Which of 12 crystals that contain carbon reaches a band gap of 3.50 eV? A deviation of up to 0.10 eV is accepted. The candidates are calculated one after the other, using HSE06 in VASP. The geometries come from a prior relaxation with r2SCAN+rVV10.

For each candidate, the mean atomic mass is already known. It is given below.

```
candidate          mean atomic mass (u)
Zr2CS2 (I4/mmm)                    51.7
Ge3C (Imm2)                        57.5
H2SeC6S2Br2 (P-1)                  29.0
CuAgC4N6 (Amm2)                    25.3
SnC (P6_3/mmc)                     65.4
CO2 (rutile)                       14.7
Se2C (CdI2 type)                   56.7
ZrSiC2 (R3m)                       35.8
Se2C (P6_3/mmc)                    56.7
SiC (P6_3/mmc)                     20.0
SiGe4C3 (Pmm2)                     44.3
Sn2CS2 (I4/mmm)                    62.7
```

Earlier results for crystals that contain carbon show a trend. Those with a higher mean atomic mass mostly have a smaller band gap. This guides the choice of candidates.

The first calculation is for Ge3C. The result is 0.00 eV.

The value lies below the target. So the next candidate should have a lower mean atomic mass. ZrSiC2 is chosen, at 35.8 u. Its result is 0.33 eV.

Since the value is too low, CO2 follows. Its mean atomic mass of 14.7 u is lower. The calculation gives 8.43 eV.

The last two results define a straight line. It reaches the target near a mean atomic mass of 27.5 u. H2SeC6S2Br2 is the nearest candidate left, at 29.0 u. It gives 0.21 eV.

By a straight line through the last two points, the target needs a mean atomic mass of about 23.3 u. Of the remaining crystals, CuAgC4N6 is closest with 25.3 u. It yields 3.54 eV.

This is the crystal looked for. The search concludes.